The task is to find the strain along [1-100] under uniaxial stress at which the minimum direct gap of WMo3Se8 (P-6m2) reaches 1.964 eV, within 0.005 eV. This is answered by calculations with HSE06@PBE in GPAW. All calculations use crystal structures that had previously been relaxed with PBE+D3(BJ). Calculations can be carried out only at the following settings: -1, -0.5, 0, +0.5 and +1 %.

At 0 %, the first calculation yields 1.988 eV.

The value is too high, but the direction in which to move is not yet known. A second run is therefore made at +1 %, giving 1.942 eV.

A linear estimate from the last two results places the target at about +0.52 %. The closest setting available, +0.5 %, gives 1.965 eV.

The result agrees with the target of 1.964 eV within the tolerance, so the search is complete after three runs.